**Selection of a crystal by band gap from crystals that contain arsenic**

The aim is to find which of 14 crystals that contain arsenic has a band gap of 0.477 eV, within 0.050 eV. The band gap is calculated with G0W0@PBE in VASP, one candidate at a time. The underlying structures come from a prior relaxation with PBE. Known values of the mean atomic mass for the candidates:

\begin{tabular}{lrr}
\hline
candidate & structure & mean atomic mass (u) \\
\hline
Al4Sb2AsP & P-42m & 57 \\
Tl3AsSeS2 & Cm & 119 \\
Ga4As3P & R3m & 67 \\
Al4Sb3As & P-43m & 69 \\
Al4SbAs3 & R3m & 57 \\
Ga6AsP5 & Pmm2 & 54 \\
AlGaIn2As2P2 & Pm & 67 \\
Al3SbAs2 & P3m1 & 59 \\
GaIn2AsP2 & Imm2 & 73 \\
RuOsAs4 & P2/m & 98 \\
FeAs2 & Pnnm & 69 \\
NaAsF4 & R-3m & 29 \\
Al4Sb2AsP & Pm & 57 \\
Ga5As2P3 & R3m & 59 \\
\hline
\end{tabular}

Earlier results for crystals that contain arsenic show that those with a higher mean atomic mass mostly have a smaller band gap, which guides the choice.

The search begins with Al4Sb2AsP (P-42m), at 1.196 eV.

The result is too high. Next is FeAs2, whose mean atomic mass is higher (69 u), giving 0.447 eV.

This lies within tolerance, so this crystal is the one sought.